To find the biaxial strain in its plane giving ZrSeS (single layer) a minimum direct gap of 1.10 eV (tolerance 0.01 eV), a series of WC+SOC calculations was carried out in FLEUR MaX-R8.1. These calculations start from structures that had already been relaxed with PBEsol. The settings open to calculation are limited to -1.6, -0.8, 0, +0.8 and +1.6 %.

The first run, at 0 %, gives 1.08 eV. This lies below the target. To establish the direction, a second run is carried out at -0.8 %, which gives 1.06 eV. The last two runs, joined by a straight line, reach the target at approximately +0.80 %. The next run is therefore at +0.8 %, which gives 1.10 eV. This meets the target within the tolerance, so the search is complete after three runs.